At which pressure does the band gap of GaAlP2 (P3m1) come to 1.310 eV, within 0.006 eV? Calculations with LDA in SIESTA 5.4.2 give the answer. Calculations are available only at the following settings: 0, 5, 10 and 20 GPa.

We start at 0 GPa, which gives 1.365 eV. The first run was made at an extreme setting, and the result was above the target. Only one side of the range is left to try. With 5 GPa the value is 1.342 eV. A straight line through the last two runs reaches the target at about 12.0 GPa. The nearest setting available is 10 GPa, which gives 1.311 eV. The result lies within the tolerance, and no further runs are needed.